### Searching among crystals of space group Pm that contain sulfur for a given minimum direct gap

Among 11 crystals of space group Pm that contain sulfur, which one has a minimum direct gap equal to 0.623 eV, to within 0.100 eV? We answer this by calculating the minimum direct gap of candidates in turn, using PBE in SIESTA. Before these calculations were made, each structure was relaxed using PBEsol.

The table lists the candidates together with their mean atomic masses, which are already known.

```
candidate   mean atomic mass (u)
Cd8Se7S                       93
Zn2Pb2Te3S                   120
Na2H2SO                       16
K2H2SO                        21
CrAg6GeS8                     64
Li2H2SO                       11
Pb2SeSO6                      62
Mg2Zn2Te3S                    74
Ag6WGeS8                      73
Ag6MoGeS8                     67
ZrCu2PbS4                     69
```

We are guided by earlier results for crystals of space group Pm that contain sulfur: within this group, a higher mean atomic mass mostly goes with a smaller minimum direct gap.

We begin with Pb2SeSO6, and its minimum direct gap is found to be 2.952 eV. The result is above the target. The next candidate should have a higher mean atomic mass, and Zn2Pb2Te3S, at 120 u, gives 0.572 eV. So this is the crystal we were seeking, and no further candidates need be examined.